Which of the 11 crystals of space group P2/m has a mean nearest-neighbour distance of 2.7225 Å? A result within 0.0300 Å is accepted, and the mean nearest-neighbour distance is obtained for each candidate separately from PBEsol calculations in VASP.

Values of mean atomic mass, already available for all candidates, are listed here.

```
candidate,mean atomic mass (u)
Mg4GaCuO6,27.21
MnFe2Co,56.39
NaLaMg4As4,55.88
BaSrMg4Sb4,80.92
Sc3AlIn2N6,39.63
NbAlP2Cl2,42.12
CoNi3Sn4,88.73
Si3Sn,50.74
LaAlAu3Si,130.81
HfTi3Be4Si4,39.21
Pb6TeSe2S3,135.41
```

For crystals of space group P2/m, earlier results indicate that the mean nearest-neighbour distance is mostly larger where the mean atomic mass is higher. This trend is used in choosing the next candidate.

1. The first candidate chosen is MnFe2Co. Its mean nearest-neighbour distance is calculated as 2.4045 Å.
2. Since the result falls short of the target, the next candidate should have a higher mean atomic mass. CoNi3Sn4 is chosen (88.73 u), and 2.5477 Å is obtained.
3. A straight-line estimate gives a mean atomic mass of approximately 128.21 u for the target. Of the candidates left, LaAlAu3Si lies nearest, at 130.81 u, and a value of 2.7459 Å is found.

Since the target of 2.7225 Å is met within the tolerance, this crystal is taken as the answer.